**On the strain along [001] under uniaxial stress required for a given effective electron mass of TiGe2O6 (C2)**

The question considered here is which strain along [001] under uniaxial stress gives TiGe2O6 (C2) an effective electron mass of 1.39 mₑ, to within 0.01 mₑ. It is answered with PBEsol calculations carried out in VASP. The set of settings at which calculations were possible is limited to -3, -1.5, 0, +1.5 and +3 %.

A first run is made at 0 %, giving 1.32 mₑ.

Being too low, the first value calls for a second run, since the appropriate direction cannot be inferred from one result. At −3 %, the value is 1.27 mₑ.

A straight line through the last two results reaches the target at about +4.2 %. The nearest available setting is +3 %, which gives 1.43 mₑ.

A straight line through the preceding two runs meets the target at approximately +1.5 %. Since +1.5 % is the nearest setting available, the calculation is made there, giving 1.39 mₑ.

With 1.39 mₑ at +1.5 %, the target of 1.39 mₑ is reached within the tolerance after four runs in total.